Using MACE-MPA-0+D3(BJ) in MACE, I calculate the volume per atom of one candidate at a time, looking among 8 crystals of space group Pmn2_1 for a value of 19.8 Å³ within 0.7 Å³. For guidance, here is the mean atomic mass of each candidate, known beforehand.

```
candidate,mean atomic mass (u)
TiVO4,27.1
HfSiO4,45.1
AlBN2,16.5
HfSnO4,60.2
InBN2,38.4
HfGeO4,52.5
Bi2S2ICl,107.4
TaIrTe4,147.3
```

Within crystals of space group Pmn2_1, earlier results link a higher mean atomic mass to a larger volume per atom in most cases. I let this steer the search.

Starting with HfSiO4, I obtain 10.1 Å³. Below the target, so the next candidate should have a higher mean atomic mass. Bi2S2ICl, at 107.4 u, gives 28.5 Å³. Too high. I pick HfSnO4, with a lower mean atomic mass of 60.2 u, and get 12.5 Å³. Search ended without a match. The results and the guiding rule point to a mean atomic mass between 60.2 u and 107.4 u, but none of the remaining candidates falls in that interval. Closest result: HfSnO4, with 12.5 Å³.